This search asks at which biaxial strain in the (010) plane the volume per atom of TiSi (Cmmm) reaches 14.643 Å³, within 0.010 Å³. PBE calculations in CP2K answer it. For this question, the data set offers runs at -1.6, -0.8, 0, +0.8 and +1.6 % and nowhere else.

The search begins at 0 %, which gives 14.585 Å³. Because the value is too low and stretching a crystal usually gives it more volume, the search chooses +0.8 % next. That run returns 14.641 Å³. This lies within the tolerance, so the search stops.